Using MS2 in GPAW 26.7.0, the density of states near the Fermi level is calculated for one candidate after another, in order to find which of 10 crystals that contain rhodium reaches 0.38 states/eV per atom within 0.02 states/eV per atom.

Earlier calculations give the following values of mean nearest-neighbour distance for the candidates.

| candidate | mean nearest-neighbour distance (Å) |
|---|---|
| Rh2Sb (antifluorite) | 2.59 |
| Ga2RhRu (Heusler) | 2.59 |
| Rh2P (antifluorite) | 2.39 |
| Al2RhRu (Heusler) | 2.58 |
| PtRh (P4/mmm) | 2.72 |
| Rh2As (antifluorite) | 2.46 |
| Al2Rh (P4/mmm) | 2.54 |
| MnRh3B2C2 (P-6m2) | 1.99 |
| Zr3Al3Cu2Rh (P-62m) | 2.60 |
| TaRh (P4/mmm) | 2.78 |

Among crystals that contain rhodium, a larger mean nearest-neighbour distance has in earlier results mostly gone with a higher density of states near the Fermi level, and the search is guided accordingly.

1. The first crystal calculated is TaRh, with a result of 0.75 states/eV per atom.
2. The result lies above the target. The next choice is therefore Rh2Sb, whose mean nearest-neighbour distance of 2.59 Å is smaller. Its result is 0.39 states/eV per atom.

This crystal therefore satisfies the condition, and the search ends after two runs.